At which pressure does the lattice thermal conductivity at 300 K of C (diamond) come to 2588.20 W/(m K), within 20.00 W/(m K)? This is determined from PBEsol calculations carried out in Quantum ESPRESSO. Calculations can be carried out only at 0, 5, 10, 15 and 20 GPa.

The search begins at 0 GPa, where the value is 2338.58 W/(m K). The search began at an extreme of the available settings. The value obtained there was too low, which leaves only settings on one side. Of these, 5 GPa is taken next and gives 2461.10 W/(m K). A linear estimate from the last two runs gives about 10.2 GPa. Since 10 GPa is the nearest available setting, it is used next, yielding 2586.23 W/(m K). Since this is within the tolerance, the search terminates here, having required three runs.